The band gap of CdSe (NiAs type) was calculated with GPAW at the PBE level for several values of the thickness of a film with (11-20) faces, until a value of 1.04 eV was reached within 0.03 eV. The search is limited to the values 4.1, 6.1, 8.1 and 10.2 Å, at which calculations can be performed.

At 10.2 Å, a value of 0.74 eV was obtained.

The first run was performed at an end of the range of settings and fell short of the target. The remaining candidates therefore lay on one side only, and the calculation was repeated with 6.1 Å, giving 1.03 eV.

At 6.1 Å, the value of 1.03 eV agrees with the target of 1.04 eV, so no further runs were needed beyond these two runs.